**Matching a wanted maximum zone-centre phonon frequency without LO shift within crystals that contain gallium**

Search over 10 crystals that contain gallium for a maximum zone-centre phonon frequency without LO shift of 306.7 cm⁻¹, within 20.0 cm⁻¹. One SevenNet-0+D3(BJ) calculation per candidate, run in SevenNet 0.13.0.

The candidates and their bulk moduli, as found in earlier calculations, are as follows.

| candidate | structure | bulk modulus (GPa) |
|---|---|---|
| ScGa2InO6 | R3 | 185.89 |
| Ga2InBiO6 | P-3m1 | 159.51 |
| Lu2AlGaO6 | Cm | 154.33 |
| GaInTeSe | R3m | 26.75 |
| Al2GaInSe6 | R3 | 77.74 |
| AlGaSbN3 | Cc | 127.12 |
| Ga2TeSe | P-6m2 | 26.59 |
| AlGa4As5 | R3m | 66.34 |
| Ga5As4P | R3m | 67.19 |
| AlGa4N5 | R3m | 192.81 |

The choice of candidates follows a trend seen earlier for crystals that contain gallium. Those with a higher bulk modulus mostly have a higher maximum zone-centre phonon frequency without LO shift.

AlGa4N5 is calculated first and gives 739.2 cm⁻¹. Above target. Next is Ga5As4P, with a lower bulk modulus of 67.19 GPa: 346.6 cm⁻¹. Linear estimate: target near bulk modulus 54.42 GPa. AlGa4As5, at 66.34 GPa, is closest among those left and gives 310.5 cm⁻¹. This crystal is the one that was looked for, and the search ends.